We calculate the formation energy of 12 crystals that contain copper one by one with PBEsol in Quantum ESPRESSO until one reaches -0.57 eV/atom within 0.06 eV/atom.

The following table collects the mean nearest-neighbour distance of the candidates from earlier calculations.

| candidate | structure | mean nearest-neighbour distance (Å) |
|---|---|---|
| InCuSe2 | P3m1 | 2.45 |
| Al2Co2Cu | I4/mmm | 2.46 |
| CoCuRh4O8 | F-43m | 1.98 |
| Al2InCu3O6 | C2/m | 1.88 |
| CrCuTe2 | P4/mmm | 2.75 |
| TiCu4S4 | I-42m | 2.28 |
| Zn4CuAs3 | P-6m2 | 2.58 |
| KVCu3S4 | P-43m | 2.31 |
| GaCuS2 | P6_3/mmc | 2.19 |
| CuWO3 | cubic perovskite | 2.09 |
| CuAuPd2 | P3m1 | 2.65 |
| MgCu2GeSe4 | I-42m | 2.41 |

The choice follows a trend from earlier results for crystals that contain copper: where the mean nearest-neighbour distance is larger, the formation energy is mostly higher.

1. For CuAuPd2, the first candidate, we get -0.03 eV/atom.
2. To bring the value down, we take InCuSe2, a crystal with a smaller mean nearest-neighbour distance of 2.45 Å. The result is -0.35 eV/atom.
3. The linear estimate through the last two points is a mean nearest-neighbour distance of 2.31 Å. The nearest candidate still open is KVCu3S4, with 2.31 Å. The result is -0.59 eV/atom.

The result identifies this crystal as the one sought, which completes the search.